The strain along [100] under uniaxial stress that gives Nb3Al2Mo3 (Pmm2) a chosen density

For Nb3Al2Mo3 (Pmm2), the aim is to locate the strain along [100] under uniaxial stress at which the density equals 8.143 g/cm³ within 0.005 g/cm³. The runs below were done with PBEsol in VASP 6.6.1. For this question the available runs cover -0.8, 0, +0.8 and +1.6 % only.

The first run, at 0 %, gives 8.107 g/cm³.

The value so far is too low, and since stretching a crystal usually lowers its density, the next setting to try is -0.8 %, which gives 8.140 g/cm³. With this the result falls inside the tolerance, so no further runs are needed.